At what biaxial strain in the (100) plane does Al3Co2CuW2 (Pmmm) reach an in-plane stress of 1.870 GPa, to within 0.200 GPa? To find out, we run PBE calculations in VASP at several settings. The set of settings that can be run is fixed to -1.5, -0.75, +0.75 and +1.5 %.

We start at -0.75 % and get -1.228 GPa. The current result is too low. It is known that more stretching needs more tensile stress, so the search continues with +0.75 %. This gives 0.993 GPa. Drawing a straight line through the last two points puts the target near +1.34 %. We run at +1.5 %, the closest setting we can use, and get 1.889 GPa. This meets the target within the tolerance. The search took three runs in total.